Question: at which biaxial strain in the (001) plane does the effective hole mass of ZrWO5 (Pm) reach 1.77 mₑ, within 0.01 mₑ? Answered by calculations with rev-vdW-DF2 in CP2K. Given: calculations can be carried out at -1, 0, +1 and +2 % and at no intermediate or further setting.

First result, at 0 %, is 1.84 mₑ. Above the target, with no direction known from a single run. Run 2, at +1 %: 1.89 mₑ.

Estimate (straight line, last two runs): -1.4 %. Available setting closest to it: -1 %, with 1.77 mₑ. This is close enough to the target, and the search ends here after three runs.

The runs, in order of execution:

```
strain (%)  hole mass (mₑ)
0                     1.84
1                     1.89
-1                    1.77
```